**Finding the biaxial strain in the (0001) plane that gives YSc2InN4 (R3m) the wanted mean nearest-neighbour distance**

We want to find the biaxial strain in the (0001) plane at which YSc2InN4 (R3m) has a mean nearest-neighbour distance of 2.2995 Å, within 0.0020 Å. The runs are done with MACE-MPA-0+D3(BJ) in MACE. Keep in mind that calculations are available only at -3.6, -2.4, -1.2 and 0 %, so the answer has to be one of these settings.

The first run, at -3.6 %, gives 2.2588 Å. So far the result is too low. Recall that stretching a crystal usually moves its atoms apart. Following that, we try -2.4 % next and obtain 2.2722 Å. A linear estimate from the last two points puts the target near 0.0 %. We take the closest setting, 0 %, and obtain 2.3001 Å. That is close enough to the target of 2.2995 Å, and the search ends after three runs.